### Search over pressure for a target mean nearest-neighbour distance in InFeCo2 (Heusler)

The task for InFeCo2 (Heusler) is to find the pressure that brings its mean nearest-neighbour distance to 2.5227 Å, within 0.0020 Å, using PBEsol calculations in VASP. We can run at 0, 3, 6 and 9 GPa, with nothing in between.

A first run is made at 0 GPa and gives 2.5473 Å. Result too high at this point. It is known that pressure usually brings the atoms closer together. Following that, 6 GPa was tried and gave 2.5218 Å. 6 GPa gives 2.5218 Å, which meets the target of 2.5227 Å. That ends the search, after two runs.